For Si3N4 (I-43d), the question is which biaxial strain in the (111) plane gives a strain normal to the plane of -0.6 %, within 0.1 %. Calculations with MACE-MPA-0, run in MACE, are used to answer it. For this question, results exist at -3, -1.5, +1.5 and +3 % only.

We begin at -1.5 %, where the calculation gives 0.7 %. The value so far is too high. Since a crystal that is stretched in a plane usually gets thinner across it, the next setting to try is +1.5 %, which gives -0.6 %. This is within the tolerance, so the search ends here.